**Finding the thickness of a film with (010) faces that gives Zn4SeS3 (Cm) a target band gap**

For Zn4SeS3 (Cm), the thickness of a film with (010) faces giving a band gap of 4.543 eV within 0.030 eV is sought through PBE0@PBE calculations in GPAW. Crystal structures were relaxed beforehand with PBEsol. Within this study, simulations are restricted to 3.8, 5.8, 7.7 and 9.6 Å.

The first run, at 9.6 Å, gives 4.331 eV.
Here the first setting, taken from one end of the range, gave too low a result. Consequently, the search moves to 7.7 Å, which gives 4.438 eV.
Further along, at 3.8 Å, the result is 4.909 eV.
The results at 3.8 Å and 7.7 Å bracket the target. At 5.8 Å, between them, the value is 4.527 eV.
The result agrees with the target of 4.543 eV within the tolerance, and the search is complete.